## Finding the share of Cl replaced by Br at which YTaCl8 (P2) reaches a target formation energy

Calculations with PBE+D3(BJ) in GPAW are used to determine the share of Cl replaced by Br at which the formation energy of YTaCl8 (P2) equals -1.5476 eV/atom, within a tolerance of 0.0100 eV/atom. Runs are available at 0, 25, 62.5, 87.5 and 100 % and at no other settings.

Starting at 62.5 %, the value comes out as -1.6099 eV/atom. This lies below the target. A second run at 87.5 % is needed to establish the direction, and it gives -1.5413 eV/atom. This result lies within the tolerance of the target, and the search ends here. If one interpolates between the runs, the value -1.5476 eV/atom itself corresponds to a setting of about 85.2 %.